# Finding the biaxial strain in the (010) plane that gives Ba2LaRuO6 (P-1) a wanted volume per atom

We want the volume per atom of Ba2LaRuO6 (P-1) to be 16.01 Å³, within 0.01 Å³, and vary the biaxial strain in the (010) plane to get there. The calculations use PET-OMat-S in UPET. The calculations are limited to -2.4, -1.6, -0.8 and 0 %, and no other settings are possible.

The first run, at 0 %, gives 16.05 Å³. The value so far is too high. Since stretching a crystal usually gives it more volume, the next setting should lie on the side that corrects this, so the next run uses -0.8 %. It gives 16.01 Å³. The run at -0.8 % gives 16.01 Å³, close enough to 16.01 Å³. The search is finished after two runs.